Target: a lattice parameter c of 15.64 Å for Ga5InN6 (R3), within 0.02 Å. The share of Ga replaced by Al is varied. Runs use PBEsol in VASP 6.6.1. Runs are available only at 0, 40, 60, 80 and 100 %.

The search starts at 100 %. The result is 15.33 Å. Since the first value was too low and came from an end setting, the search can only move one way. It moves to 80 %, which gives 15.43 Å. By a straight line through the last two results, the target lies near 38 %. So the next run is at 40 %. It gives 15.63 Å. That is close enough to 15.64 Å. Search done after three runs.